The question here is at which share of Cd replaced by Hg the volume per atom of LaCd (CsCl type) reaches 28.578 Å³, within 0.030 Å³. We answer it with PBEsol calculations in VASP 6.6.1. Runs can only be done at the following settings: 0, 33.3, 66.7 and 100 %.

Our first run is at 100 %, with a result of 28.257 Å³. With the first run at one end of the range and its value too low, the remaining choices all lie on one side. Running 66.7 % gives 28.410 Å³. Drawing a straight line through the last two results puts the target near 30 %. We run the closest setting, 33.3 %, and get 28.585 Å³. The target of 28.578 Å³ is met within the tolerance, and the search ends here.